### Tuning the minimum direct gap of SiO2 (P3_221) by means of the pressure

At what pressure does the minimum direct gap of SiO2 (P3_221) reach 6.18 eV, to within 0.03 eV? This is answered with a series of PBE calculations in CP2K. Calculations can be carried out only at 0, 5, 10 and 20 GPa, so any answer is restricted to these settings.

We start at 0 GPa, which gives 5.95 eV.
With the first run at the limit of the range giving too low a value, the remaining settings all lie on one side of it. Of these, 5 GPa is taken next. The result is 6.20 eV.
The result is close enough to 6.18 eV, and the search stops here after two runs.